FeCo (CsCl type): pressure required for a given maximum zone-centre phonon frequency without LO shift

At which pressure does the maximum zone-centre phonon frequency without LO shift of FeCo (CsCl type) come to 265.43 cm⁻¹, within 2.00 cm⁻¹? This is determined by calculations with PBEsol in VASP 6.6.1. The available settings are limited to 0, 3, 6 and 12 GPa, and no runs are possible in between.

Starting at 6 GPa, the result is 259.98 cm⁻¹. This is too low, and the direction is not yet known. A second run at 3 GPa gives 255.28 cm⁻¹. By a linear estimate the target lies at about 9.5 GPa. The nearest setting, 12 GPa, is run next and gives 268.74 cm⁻¹. Neither 6 GPa nor 12 GPa gives a result within tolerance, although the target of 265.43 cm⁻¹ lies between them and no setting exists in between. The better of the two is 12 GPa, at 268.74 cm⁻¹. A linear estimate places the target at approximately 9.7 GPa.

Below is the complete list of runs, in the order in which they were performed.

```json
[
  {"pressure (GPa)": 6, "max. phonon at Γ, no LO shift (cm⁻¹)": 259.98},
  {"pressure (GPa)": 3, "max. phonon at Γ, no LO shift (cm⁻¹)": 255.28},
  {"pressure (GPa)": 12, "max. phonon at Γ, no LO shift (cm⁻¹)": 268.74}
]
```